**Finding the pressure that gives Si3Ge (P2_1/m) the wanted mean nearest-neighbour distance**

To find the pressure for which the mean nearest-neighbour distance of Si3Ge (P2_1/m) equals 2.3553 Å within 0.0020 Å, we run a series of Tersoff calculations in LAMMPS. We can run calculations at 0, 1.5, 3 and 4.5 GPa, and at no other settings.

At 0 GPa, the starting point, the result is 2.3662 Å. So far the value is too high. Since pressure usually brings the atoms closer together, the next run moves to the side that this points to, with 1.5 GPa, and gives 2.3539 Å. Since this lies within the tolerance, no further runs are needed.